Steering the mean nearest-neighbour distance of SnS2 (CdI2 type) with the biaxial strain in the (0001) plane

At what biaxial strain in the (0001) plane does the mean nearest-neighbour distance of SnS2 (CdI2 type) reach 2.5851 Å, within 0.0020 Å? Calculations with SevenNet-0+D3(BJ) in SevenNet answer the question. Runs were possible at a fixed set of values, namely -2.4, -1.2, 0, +1.2 and +2.4 %.

A first run at -1.2 % returns 2.5694 Å.

So far the value is too low. Physics tells us that stretching a crystal usually moves its atoms apart. That points the search toward +1.2 %. The run there gives 2.5907 Å.

Between -1.2 % and +1.2 %, the value crosses the target. The next step is 0 %, within that interval. It returns 2.5799 Å.

The two neighbouring settings 0 % and +1.2 % enclose the target of 2.5851 Å. Yet neither result lands within the tolerance. There is no setting in between to try. The best available is 0 %, at 2.5799 Å. A linear estimate places the target near +0.6 %.

The table below lists every run described above, in the order in which it was made.

```
strain (%)  mean nearest-neighbour distance (Å)
-1.2                                     2.5694
1.2                                      2.5907
0                                        2.5799
```